We seek the biaxial strain in the (001) plane at which RuO2 (rutile) has a strain normal to the plane of 1.80 %, within 0.20 %. The calculations use PBEsol in VASP. We can run the calculation at -2.4, -1.2, +1.2 and +2.4 %, and at no other setting.

At +1.2 %, the first run yields −0.91 %. The value so far is too low. We know that a crystal that is stretched in a plane usually gets thinner across it. The next setting is therefore −2.4 %. It gives 1.78 %. The target of 1.80 % is met within the tolerance. The search stops here.